Screening cadmium-doped crystals for a given substitution energy

Among 8 cadmium-doped crystals, a crystal with a substitution energy of 0.41 eV is sought, with a tolerance of 0.06 eV. Each candidate is calculated in turn, using PBEsol in VASP.

Earlier calculations provide the distance to the site's neighbours of the candidates. The following table summarises them.

```
candidate  crystal structure                      defect  mean distance to neighbours (Å)
Ag3Sb                   Pmm2  Cd-doped, cell of 32 atoms                             3.03
MgTiIn2N4              P-6m2  Cd-doped, cell of 32 atoms                             2.22
Mg3H3N                 Pm-3m  Cd-doped, cell of 28 atoms                             2.18
TiAl6W                  C2/m  Cd-doped, cell of 24 atoms                             2.83
AlGa3PN3                P3m1  Cd-doped, cell of 32 atoms                             2.19
CuI                 wurtzite  Cd-doped, cell of 36 atoms                             2.96
Au5Sb                    R32  Cd-doped, cell of 24 atoms                             2.91
Al2Ga3Sb5                R3m  Cd-doped, cell of 30 atoms                             2.75
```

Among cadmium-doped crystals, a larger distance to the site's neighbours mostly goes with a lower substitution energy, as earlier results show. The search uses this to choose the next candidate.

The first calculation is for Cd-doped Mg3H3N. It yields a substitution energy of 2.18 eV. Since the result is too high, Cd-doped Ag3Sb is chosen next for its larger distance to the site's neighbours of 3.03 Å. It yields -0.04 eV. A straight line through the last two results puts the target at a distance to the site's neighbours of about 2.86 Å. Of the crystals left, Cd-doped TiAl6W comes nearest (2.83 Å) and gives 1.04 eV. Line through the last two results: distance to the site's neighbours ≈ 2.95 Å. Nearest candidate left is Cd-doped CuI at 2.96 Å. It gives 0.94 eV. The search closes here without a result. The rule that guided it, applied to the values obtained, calls for a distance to the site's neighbours from 2.96 Å to 3.03 Å. No untried candidate lies in that range. Of the crystals computed, Cd-doped Ag3Sb came closest, with -0.04 eV.